Share of Hf replaced by Ti needed to reach a target lattice parameter a in ZrHf3O8 (I-42m)

At which share of Hf replaced by Ti does the lattice parameter a of ZrHf3O8 (I-42m) reach 4.9381 Å, within 0.0200 Å? This is answered here by calculations with MACE-MPA-0 in MACE 0.3.16. For this question, results exist at 0, 33.3, 66.7 and 100 % only.

A first calculation at 66.7 % yields 4.9964 Å. The value is above the target. One run alone does not show the direction, so we try 0 % next and obtain 5.0987 Å.

The direction was wrong. A run on the opposite side, at 100 %, gives 4.8972 Å. The search ends without a match. Settings 66.7 % and 100 % sit next to each other and their results enclose 4.9381 Å, yet both fall outside the tolerance. The best available choice is 100 %, giving 4.8972 Å, and a straight line between the two results would reach the target near 86 %.